# Search for the strain along [100] under uniaxial stress that gives Co4Pd (Cmcm) the wanted volume per atom

The aim is to find the strain along [100] under uniaxial stress at which Co4Pd (Cmcm) has a volume per atom of 12.052 Å³ (within 0.004 Å³), using SevenNet-l3i5 calculations carried out with SevenNet 0.13.0. Only the settings -3, -1.5, 0, +1.5 and +3 % were accessible in the calculations.

Starting at +1.5 %, the calculation yields 12.093 Å³. The value obtained so far is too high. Since stretching a crystal usually gives it more volume, the next run uses -1.5 %, which gives 12.053 Å³. The result meets the target of 12.052 Å³ within the tolerance, which ends the search.